### Screening sheets that contain boron by ionisation energy

We look for an ionisation energy of 6.04 eV, to within 0.05 eV, among 8 sheets that contain boron, calculating the candidates one by one with rev-vdW-DF2 in VASP.

The following table summarises what earlier calculations tell us about the band gap of each candidate.

```
candidate,form,band gap (eV)
BSb,single layer,0.36
B3P2N,single layer,0.92
B2AsN,single layer,1.16
BP,5 layers,0.65
BN,"turned 180°, B over N",4.42
B2O3,3 layers,4.77
BAs,single layer,0.78
InB2N3,single layer,3.01
```

Among sheets that contain boron, a larger band gap has mostly gone together with a higher ionisation energy in earlier results. This helps us decide which candidate to try. The first candidate is BAs, and its ionisation energy comes out as 5.06 eV. Since this falls short, the next candidate should have a larger band gap. We take InB2N3, with 3.01 eV, and get 5.42 eV. That is too low, so next comes a crystal with a larger band gap: BN, whose band gap is 4.42 eV. It gives 6.02 eV. This crystal meets the target of 6.04 eV within the tolerance, which ends the search after three runs.